The aim is to find the uniaxial strain along z at which MgO (rock salt) has a pressure of 2.7 GPa, to within 0.2 GPa. Each run uses r2SCAN in the unnamed plane-wave code. Results can be obtained at -3, -2.5, -2, -1.5, -1 and -0.5 %, but not at intermediate settings.

Starting at -2 %, the calculation returns 3.7 GPa. It is established that stretching a crystal lowers the pressure in it. With the value so far too high, the search continues at -1 %. The result is 1.8 GPa. The last two runs, joined by a straight line, meet the target near -1.47 %. Of the available settings, -1.5 % is closest. It gives 2.7 GPa. With the target at 2.7 GPa, the result falls within the tolerance. The search therefore stops.